**The thickness of a film with (110) faces that brings ZnSe (zinc blende) to a chosen electron affinity**

The goal is to find the thickness of a film with (110) faces at which the electron affinity of ZnSe (zinc blende) comes to 3.82 eV, give or take 0.02 eV. The tool for this is AM05, run in SIESTA 5.4.2. The crystal structures were relaxed beforehand with PBE. The calculations could be run only at 6.1, 8.1, 10.1 and 12.2 Å.

The search begins at 6.1 Å, which gives 3.58 eV. Starting at one end of the range gave a value below the target. The search can now only go in one direction. It continues with 10.1 Å. The result there is 3.83 eV. It lies within the tolerance of the target. No further run is needed.